# The search for a specified mean nearest-neighbour distance among crystals that contain tantalum

Using MACE-MPA-0+D3(BJ) in MACE 0.3.16, we calculate the mean nearest-neighbour distance of one candidate after another from 10 crystals that contain tantalum until one comes within 0.009 Å of 1.986 Å.

For each candidate we already know the mean atomic mass, as listed below.

```
candidate   structure  mean atomic mass (u)
LiTaO3            R3c                 47.18
NaLiTa2O6       Fm-3m                 48.78
ScTiTaO6       P4_2nm                 41.09
NaTaSO2        P4/mmm                 53.60
Ta2AgBiO7      P4/mmm                 71.89
Y2TaNbO8           P2                 48.30
TaVO5          P2_1/m                 44.56
BaLi2Ta2O7     I4/mmm                 52.09
TaNbO5           I4mm                 50.55
ScTaPb2O6        Pmm2                 73.63
```

Within crystals that contain tantalum, earlier calculations suggest that a higher mean atomic mass usually comes with a larger mean nearest-neighbour distance. That tendency guides which candidate is tried next.

For the first candidate, NaLiTa2O6, the mean nearest-neighbour distance comes out at 2.141 Å.

That is too high, so the next candidate is a crystal with a lower mean atomic mass: ScTiTaO6, whose mean atomic mass is 41.09 u. It gives 1.983 Å.

This crystal is therefore the one we were looking for, and no further candidates need checking.